Tuning the density of Nb4AsP3 (C2) by biaxial strain in the (001) plane

For Nb4AsP3 (C2), we need the biaxial strain in the (001) plane at which its density comes to 6.67 g/cm³ within 0.01 g/cm³. We find it with PBE runs in VASP. Runs can only be done at 0, +0.5, +1 and +1.5 %.

A first run at 0 % returns 6.83 g/cm³.

So far the result is too high. Given that stretching a crystal usually lowers its density, +1 % is the natural next step, and it gives 6.72 g/cm³.

A straight line through the last two runs reaches the target at about +1.45 %. The nearest available setting is +1.5 %, which gives 6.67 g/cm³.

Since this falls within the tolerance, no further run is needed.